In this example we search 13 crystals of space group R3m for one with a formation energy of -0.2396 eV/atom, within 0.0200 eV/atom. Each candidate's formation energy is calculated in turn with PBE+D3(BJ) in Quantum ESPRESSO.

Earlier calculations provide the following values of the mean nearest-neighbour distance for the candidates.

| candidate | mean nearest-neighbour distance (Å) |
|---|---|
| Be2PI | 2.174 |
| Ga2TeSe | 2.511 |
| InBi2SbSe6 | 2.833 |
| Zn2PBr | 2.358 |
| Sb2TeSe2 | 2.909 |
| RbNaI2O8 | 1.919 |
| Al2PBr | 2.485 |
| GaSbTe3 | 2.902 |
| In4TeSeS2 | 2.648 |
| Al2TeSe | 2.547 |
| Ga4Se3S | 2.435 |
| In2TeSe | 2.753 |
| GaAsTeSe2 | 2.684 |

A helpful pattern from earlier results on crystals of space group R3m is that a larger mean nearest-neighbour distance usually comes with a higher formation energy. We follow it when choosing. The search starts with Ga4Se3S, for which we obtain -0.5937 eV/atom. We are below the target, so we go to Sb2TeSe2, whose mean nearest-neighbour distance is larger at 2.909 Å. This gives -0.2275 eV/atom. This lies within the tolerance, so we have found our crystal after two runs.